# Search over biaxial strain in the (0001) plane for a chosen strain normal to the plane of Ga8Se5S3 (P3m1)

The question was at which biaxial strain in the (0001) plane the strain normal to the plane of Ga8Se5S3 (P3m1) would be -0.55 %, with a tolerance of 0.05 %. It was answered by runs with r2SCAN+D3(BJ) in the unnamed code. Calculations could be carried out only at -1, -0.5, +0.5 and +1 %.

Starting at -0.5 %, the calculation returned 0.26 %.

It was known that a crystal that is stretched in a plane usually gets thinner across it. As the value was too high, +1 % was chosen next, and it gave -0.54 %.

This lay within the tolerance, and no further settings were tried.